# Controlling the band gap of Be3Cd3SeS5 (P3m1) through the strain along [0001] under uniaxial stress

The aim was to find the strain along [0001] under uniaxial stress at which the band gap of Be3Cd3SeS5 (P3m1) reached 1.65 eV within 0.02 eV. This was determined from PBEsol calculations in VASP 6.6.1. The grid of settings comprised -1, 0, +1 and +2 % only.

The initial setting was -1 %, giving 1.71 eV. Since the result from the extreme setting used first was too high, all remaining candidates lay on one side of it. The run with +1 % followed and yielded 1.51 eV. A linear estimate from the last two runs placed the target near -0.4 %, so the next run was made at 0 %, the closest available setting. It gave 1.61 eV. The search ended without a suitable setting. The results for the neighbouring settings -1 % and 0 % bracketed the target of 1.65 eV, yet both lay outside the tolerance. Of the two, 0 % came closest, giving 1.61 eV, and a straight line between them reached the target at roughly -0.4 %.